## Which of the crystals that contain palladium has the wanted maximum atomic spin moment

The question is which of 8 crystals that contain palladium has a maximum atomic spin moment of 3.73 μB, within 0.08 μB. I calculate the maximum atomic spin moment with RPBE in VASP 6.6.1, one candidate at a time. The structures come from an earlier relaxation with PBE, not with the method used here. Earlier calculations give the density of states near the Fermi level for each candidate, listed below.

```
candidate   structure  DOS within 0.2 eV of the Fermi level (states/eV per atom)
CoPd        CsCl type                                                        1.6
MnPdAs          P-62m                                                        0.4
Co2PdPt          Pmmm                                                        1.2
CoPd             R-3m                                                        1.2
Co4PdPt          R-3m                                                        1.1
MnZnPd2          Pmmm                                                        0.3
Mn4PdPt          R-3m                                                        0.8
MnFeCo3Pd3       P4mm                                                        0.9
```

Among crystals that contain palladium, a higher density of states near the Fermi level mostly goes with a smaller maximum atomic spin moment, according to earlier results. That guides which candidate I try.

1. First comes MnZnPd2. Its maximum atomic spin moment is 3.92 μB.
2. Since the result lies above the target, I pick MnPdAs, whose density of states near the Fermi level is higher at 0.4 states/eV per atom. It gives 3.82 μB.
3. That is too high, so I take a crystal with a higher density of states near the Fermi level next: Mn4PdPt, whose density of states near the Fermi level is 0.8 states/eV per atom. It gives 3.94 μB.
4. The result for Mn4PdPt moves away from the target, against the rule of thumb, so the density of states near the Fermi level is not all that counts. Since the result lies above the target, I pick MnFeCo3Pd3, whose density of states near the Fermi level is higher at 0.9 states/eV per atom. It gives 3.74 μB.

This meets the target 3.73 μB within the tolerance, and the search ends with this crystal.